At which share of S replaced by O does the linear thermal expansion coefficient at 300 K of ZnS (zinc blende) come to 6.12 ×10⁻⁶/K, within 0.20 ×10⁻⁶/K? This is determined with PBEsol in VASP 6.6.1. No settings other than 0, 25, 50, 75 and 100 % were considered in the runs.

The search is started at 0 %, which gives 6.68 ×10⁻⁶/K. A value that is too high was obtained in the first run, which used the extreme setting. Only one side is therefore left, and 50 % is run next, giving 6.07 ×10⁻⁶/K. This is within the tolerance, and the search is ended.